The minimum direct gap of Sc2Al2InN5 (R-3m) and the biaxial strain in the (0001) plane needed to hit the target

My goal was a minimum direct gap of 1.810 eV for Sc2Al2InN5 (R-3m), within 0.002 eV, by adjusting the biaxial strain in the (0001) plane. I did the calculations in VASP at the PBEsol level. Runs are possible only at 0, +1.5, +3 and +4.5 %.

The first calculation was at +1.5 %. It came out at 1.756 eV.
That is too low, and from one run I couldn't tell which way to go, so I tried 0 % next. It gave 1.640 eV.
That moved away from the target. I switched to +3 %, on the other side, and got 1.810 eV.
This meets the target of 1.810 eV within the tolerance, and I ended the search after three runs.